Matching an electronic permittivity within crystals that contain germanium

We search 12 crystals that contain germanium for an electronic permittivity of 3.8 within 0.2, running r2SCAN+D3(BJ)-ATM in the unnamed code for one candidate after another. The table lists the band gap of each candidate, taken from earlier calculations.

```
candidate          band gap (eV)
Zr3Ge3N8 (Imm2)              1.2
Si2GeN4 (Imma)               2.5
GeO2 (P1)                    4.4
GeO2 (I-42d)                 4.6
Ge3N4 (Fd-3m)                2.7
MgGeN2 (I-42d)               3.2
Zn2SiGeP4 (I-4)              1.4
HfGeO4 (F-43m)               5.2
Ti2SiGeO8 (I-4m2)            3.1
GeS2 (P4_2/nmc)              1.5
GeSn3S8 (I-42m)              1.4
SiGeO4 (P1)                  5.2
```

The choice of candidate follows a trend seen in earlier results for crystals that contain germanium: a larger band gap mostly comes with a lower electronic permittivity.

Starting with Zn2SiGeP4, we obtain an electronic permittivity of 10.0. Too high. The next candidate, SiGeO4, has a larger band gap of 5.2 eV and gives 2.2. Joining the last two results by a straight line gives a band gap of about 4.4 eV. GeO2 (P1), with 4.4 eV, is nearest among those left and yields 2.3. That is too low, so a crystal with a smaller band gap comes next: MgGeN2, with a band gap of 3.2 eV. It gives 4.7. The search ends here without a match. The results so far and the search rule put the wanted crystal at a band gap between 3.2 eV and 4.4 eV, but none of the untried candidates falls in that range. The closest result was that of MgGeN2, at 4.7.